The task is to find the thickness of a film with (101) faces at which CoSn2 (I4/mcm) has a mean nearest-neighbour distance of 2.612 Å, to within 0.001 Å. The calculations use MACE-MPA-0 in MACE. For this question, results exist at 4.2, 6.2, 8.3 and 10.4 Å only.

Run one is made at 8.3 Å. It gives 2.624 Å.

Too high so far. A second point is needed to see the direction, and the run at 4.2 Å gives 2.612 Å.

This meets the target within the tolerance, and the search stops after two runs.